Using PBE as run in CP2K 2026.2, calculations are performed for CaNi2P2 (I4/mmm) at several values of the strain along [001] under uniaxial stress until its density lies within 0.01 g/cm³ of 5.05 g/cm³. Only the settings 0, +1.2, +2.4 and +3.6 % are available for the runs.

The initial run is made at 0 % and gives 5.08 g/cm³.

Stretching a crystal usually lowers its density, as is known from physics. With the current value too high, this fixes the side on which the next setting lies, and +1.2 % was therefore run. Its result was 5.05 g/cm³.

With this result the target of 5.05 g/cm³ is met within the tolerance, and the search ends.